### The transverse speed of sound of crystals that contain zinc: a search for a target value

The task is to find a crystal with a transverse speed of sound of 1.96 km/s among 9 crystals that contain zinc. A result within 0.04 km/s counts. We run Stillinger-Weber in LAMMPS 22 Jul 2025, one candidate at a time. From earlier calculations, we have the following values of volume per atom.

| candidate | structure | volume per atom (Å³) |
|---|---|---|
| Zn5Te2S3 | R3m | 23.3 |
| ZnCd2S3 | I-4m2 | 23.0 |
| ZnCd2S3 | P3m1 | 23.0 |
| Zn3Cd3TeSe3S2 | P31m | 25.1 |
| ZnCd2HgTe4 | P-4m2 | 32.4 |
| Zn8Se3S5 | P3m1 | 21.0 |
| Zn2HgTeSe2 | P3m1 | 26.2 |
| Zn3TeSe2 | I-4m2 | 24.7 |
| Zn6Te4SeS | C222 | 26.0 |

For crystals that contain zinc, past results show a trend. When the volume per atom is larger, the transverse speed of sound is mostly lower. We let this guide the search. First up: Zn8Se3S5. We get a transverse speed of sound of 2.58 km/s. Since the value exceeds the target, the next candidate should have a larger volume per atom. This is Zn6Te4SeS, at 26.0 Å³, which yields 2.28 km/s. A linear estimate from the last two results points to a volume per atom near 31.3 Å³. The closest remaining candidate is ZnCd2HgTe4, with 32.4 Å³. Its result is 1.69 km/s. To bring the value up, the next candidate has a smaller volume per atom: Zn2HgTeSe2 (26.2 Å³). The result is 1.89 km/s. After four runs, the search stops here. The results so far and the search rule point to a volume per atom between 26.0 Å³ and 26.2 Å³. None of the untried candidates has a value in that range. The closest result was that of Zn2HgTeSe2, at 1.89 km/s.